Question: which of 12 films with (110) faces has a minimum direct gap of 1.7 eV, within 0.1 eV? The minimum direct gap is calculated with PBEsol in the unnamed plane-wave code, one candidate at a time. Table: mean nearest-neighbour distance of the candidates, from earlier calculations.

\begin{tabular}{lrrr}
\hline
candidate & crystal structure & film & mean nearest-neighbour distance (Å) \\
\hline
YTaO4(110) & C2/c & 14.2 Å & 1.96 \\
GaAlP2(110) & Pmc2\_1 & 10.0 Å & 2.32 \\
In2Ge2O7(110) & C2/m & 10.5 Å & 1.83 \\
Sc4InN5(110) & C2/m & 12.1 Å & 2.11 \\
SnPb4Se5(110) & I4/mmm & 12.1 Å & 2.83 \\
MoSnO4(110) & I4\_1md & 4.7 Å & 1.85 \\
SnO2(110) & Pbcn & 3.7 Å & 1.98 \\
SrCaF4(110) & – & 8 Å, Ca at the surface & 2.32 \\
GaInP2(110) & Pmn2\_1 & 10.7 Å & 2.41 \\
In2SbAs(110) & I-42d & 8.9 Å & 2.67 \\
AgCl(110) & rock salt & 21.2 Å & 2.68 \\
SiO2(110) & C222\_1 & 13.0 Å & 1.59 \\
\hline
\end{tabular}

The selection uses a trend seen in earlier results for films with (110) faces: a larger mean nearest-neighbour distance mostly comes with a smaller minimum direct gap.

1. The search begins with AgCl(110), for which the calculated minimum direct gap is 0.9 eV.
2. The result is too low. GaInP2(110), with a smaller mean nearest-neighbour distance of 2.41 Å, follows and gives 1.3 eV.
3. The straight line through the two latest results reaches the target near a mean nearest-neighbour distance of 2.14 Å. The nearest candidate left is Sc4InN5(110), at 2.11 Å, which gives 0.9 eV.
4. With Sc4InN5(110) the result moved away from the target. The dependence on mean nearest-neighbour distance is only approximate, and further candidates are tried. Since the result falls short of the target, the search turns to MoSnO4(110), whose mean nearest-neighbour distance is smaller, at 1.85 Å. Its result is 2.9 eV.
5. From the last two results, a linear estimate places the target at a mean nearest-neighbour distance of about 2.01 Å. The candidate nearest to this is SnO2(110), with a mean nearest-neighbour distance of 1.98 Å. It gives 1.7 eV.

This crystal satisfies the tolerance for the target value 1.7 eV, which ends the search after five runs.